Candidates for a target maximum zone-centre phonon frequency without LO shift among crystals of space group P-62m

The task is to find which of 10 crystals of space group P-62m has a maximum zone-centre phonon frequency without LO shift of 341.0 cm⁻¹, within 20.0 cm⁻¹. Single-candidate runs with PBEsol in VASP 6.6.1 are used.

Values of the mean nearest-neighbour distance from earlier calculations are given for each candidate in the table below.

```
candidate  mean nearest-neighbour distance (Å)
BaF2                                      2.64
KO                                        2.07
Ca2H3NO6                                  1.32
BaNaP                                     3.10
KSe                                       2.86
Hf3P2S3                                   2.54
KS                                        2.64
Mg10CdPb                                  3.13
Pt2Si                                     2.42
ScIrSb                                    2.72
```

The selection uses a trend seen in earlier results for crystals of space group P-62m: a larger mean nearest-neighbour distance mostly comes with a lower maximum zone-centre phonon frequency without LO shift. Starting with Pt2Si gives 389.4 cm⁻¹. The value is above the target. The next candidate, Hf3P2S3, has a larger mean nearest-neighbour distance (2.54 Å) and gives 405.5 cm⁻¹. The rule fails for Hf3P2S3, whose result is further from the target. The mean nearest-neighbour distance is not all that counts. Since the result exceeds the target, the search turns to BaF2, whose mean nearest-neighbour distance is larger, at 2.64 Å. Its result is 347.9 cm⁻¹. With a deviation from 341.0 cm⁻¹ inside the tolerance, this crystal is the one sought.